Among 13 crystals that contain oxygen, I looked for one with a mean nearest-neighbour distance of 1.65 Å, give or take 0.03 Å. Each candidate was calculated separately with PBEsol in VASP 6.6.1.

Known mean atomic mass for all candidates:

```
candidate   structure  mean atomic mass (u)
InAuO          P4/mmm                 109.3
Sr2MoPbO6       Fm-3m                  57.4
InCu2BO4          I-4                  39.6
YAlCO          P6_3mc                  36.0
Li2AlGaO4      Pmn2_1                  21.8
LiFeS2O8         C2/m                  21.2
Li2CdSiO4        C2/m                  27.3
Hf2TiSnO8        Immm                  54.3
Mg3Mn2CdO6         Cm                  32.6
BaO         NiAs type                  76.7
ScNbPb2O6      P4/mmm                  64.8
Si2GeSnO8         P-1                  31.3
Ti2MnSnO6          R3                  36.5
```

Among crystals that contain oxygen, the earlier data show mean atomic mass and mean nearest-neighbour distance mostly rising together: a higher mean atomic mass usually means a larger mean nearest-neighbour distance. The choice of candidates follows that.

Li2CdSiO4 comes first, at 1.90 Å. Too high. Moving to a lower mean atomic mass, the next candidate is LiFeS2O8 (21.2 u), which gives 1.56 Å. Drawing a straight line through the previous two points, the target should be near a mean atomic mass of 22.8 u. The nearest remaining candidate is Li2AlGaO4, at 21.8 u, which gives 1.83 Å. After three runs, I have to report that the search came up empty. The results and the search rule both point to a mean atomic mass somewhere between 21.2 u and 21.8 u, and there's no untried candidate in that interval. LiFeS2O8's value of 1.56 Å was the nearest we got.